A crystal with a set band gap, sought among crystals of space group I4_1md that contain oxygen

We look among 8 crystals of space group I4_1md that contain oxygen for one with a band gap of 3.50 eV, within 0.10 eV. The candidates are calculated one after the other with LAK, using VASP 6.6.1. The geometries were not relaxed with the method used here but beforehand with PBEsol.

For each candidate we already know the mean atomic mass, as listed below.

```
candidate,mean atomic mass (u)
HfTiO4,48.4
WSnO4,61.1
SiGeO4,27.5
TaAlO4,45.3
NbVO4,34.6
NbNO,41.0
TaVO4,49.3
SnSiO4,35.1
```

Among crystals of space group I4_1md that contain oxygen, a higher mean atomic mass has mostly gone together with a smaller band gap in earlier results, and this is used to choose among the candidates. First, HfTiO4 is calculated, giving 2.93 eV. That is too low, so the next candidate is a crystal with a lower mean atomic mass: TaAlO4, whose mean atomic mass is 45.3 u. It gives 3.40 eV. This crystal is therefore the one we were looking for, and no further candidates need checking.